Calculations with r2SCAN, run in VASP 6.6.1, are used to find the share of Ca replaced by Cd that brings the Grüneisen parameter of CaF2 (fluorite) to 1.65, allowing 0.01 either way. The choice is limited, as the calculations can be carried out only at 0, 25, 50, 75 and 100 %.

The opening run is made at 100 % and returns 1.94.
The search began at an extreme setting, and the result came out too high. That leaves settings on one side only. Trying 75 % next gives 1.87.
The change was in the right direction, though too small. Pushing on to 50 % gives 1.80.
We are heading the right way but have not gone far enough, so 25 % comes next. It gives 1.72.
On a straight line through the last two points, the target falls at about 3 %. The closest setting we can use is 0 %, and it yields 1.65.
That lies within the tolerance, and no further runs are needed.

The full sequence of calculations, as described above, is set out in the table below.

| share replaced (%) | Grüneisen parameter at 300 K |
|---|---|
| 100 | 1.94 |
| 75 | 1.87 |
| 50 | 1.80 |
| 25 | 1.72 |
| 0 | 1.65 |